Which of 10 crystals that contain arsenic has a band gap of 1.29 eV, within 0.05 eV? The band gap is calculated with PBEsol+D3(BJ) in SIESTA 5.4.2, one candidate at a time. The table lists the mean nearest-neighbour distance for each candidate, taken from earlier calculations.

```
candidate    structure  mean nearest-neighbour distance (Å)
In5Sb2As3           Cm                               2.6623
Al5As2P3           R3m                               2.3772
Ga2AsP            P3m1                               2.3749
In4Sb2AsP           Pm                               2.6300
Ga5As2P3           R3m                               2.3665
Bi4AsIO4          C2/m                               2.4762
Ga5As2P3         I-4m2                               2.3808
Al4InSb2As3         Cm                               2.5063
In5As2P3           R3m                               2.5552
Al5As4P            R3m                               2.4227
```

Among crystals that contain arsenic, earlier results link a larger mean nearest-neighbour distance to a smaller band gap in most cases. The search uses this.

1. The search starts with In5Sb2As3, which gives 0.00 eV.
2. Since the result lies below the target, Al5As4P comes next, with a smaller mean nearest-neighbour distance of 2.4227 Å. Its value is 1.29 eV.

This crystal is the one sought, and the search ends.